InCuO2 (P4mm): pressure required for a given lattice parameter a

Task: find the pressure at which the lattice parameter a of InCuO2 (P4mm) reaches 3.94 Å, within 0.01 Å. Calculations use PBE in Quantum ESPRESSO. Only 0, 1.5, 3 and 6 GPa are available as settings for the runs.

Run 1 at 0 GPa: 4.00 Å. Status: the value is too high. It is known that pressure usually shortens the lattice parameters. Setting 1.5 GPa lies on the side this indicates, and its result is 3.97 Å. A straight line through the last two runs reaches the target at about 3.0 GPa. The nearest available setting, 3 GPa, gives 3.96 Å. Fitting a straight line to the last two results puts the target near 6.0 GPa. A run at 6 GPa, the nearest available setting, yields 3.94 Å. The search ends here, since the result is close enough to the target. Total: four runs.